We look for the pressure at which the longitudinal speed of sound of LiI (rock salt) reaches 3.12 km/s, within 0.04 km/s, using PBEsol in VASP. The available settings are 0, 1.5, 3 and 6 GPa, and runs are limited to these.

A first run at 3 GPa returns 3.66 km/s.

This lies above the target. A second run at 0 GPa sets the direction and gives 3.15 km/s. Since this falls within the tolerance, no further run is needed.